Question: which of 14 crystals that contain gallium has a Young's modulus of 77 GPa, within 5 GPa? The Young's modulus is calculated with SevenNet-0 in SevenNet, one candidate at a time.

Known formation energies of the candidates, from earlier calculations:

```
candidate,structure,formation energy (eV/atom)
LuGaO3,R-3,-2.730
GaIn2Sb3,P3m1,-0.115
Ga3InSb2P2,Cm,-0.203
AlGaInAs3,Cm,-0.361
Ga5InSb6,R3,-0.131
Nb3V3Ga2,R32,-0.166
AlGa4P4N,Cm,-0.355
YAl2Ga2InN6,Cm,-0.754
Ga4Ge2SeS,I-4,-0.304
Mg2GaIn3O8,R-3m,-1.949
Sc3GaInN5,R3m,-1.115
Al2Ga5As6P,R3m,-0.408
GaIn2Sb3,Imm2,-0.121
Ti4Ga2Fe5Co,Amm2,-0.444
```

Since earlier results for crystals that contain gallium mostly pair a higher formation energy with a lower Young's modulus, the search is guided by the formation energy. The first candidate is Sc3GaInN5. Its Young's modulus comes out as 182 GPa. Too high, so next a crystal with a higher formation energy: GaIn2Sb3 (P3m1), at -0.115 eV/atom. It gives 34 GPa. A straight line through the last two results puts the target at a formation energy of about -0.406 eV/atom. Of those left, Al2Ga5As6P (-0.408 eV/atom) is nearest and gives 76 GPa. This matches the target of 77 GPa, so this crystal is the one sought. The search ends after three runs.